**Choosing the biaxial strain in its plane for a wanted ionisation energy of SnBiSbTe4 (single layer)**

Aim: find the biaxial strain in its plane at which SnBiSbTe4 (single layer) has an ionisation energy of 5.248 eV, within 0.030 eV, using PBE in VASP. We can run at -3, -1.5, 0, +1.5 and +3 % only.

Starting at 0 % gives 5.101 eV. The result is too low. To find the direction, a second run is made at +3 %, which gives 5.263 eV. The target, 5.248 eV, is reached within tolerance, so the search ends here after two runs. Exactly 5.248 eV would lie at about +2.72 %, interpolated between runs.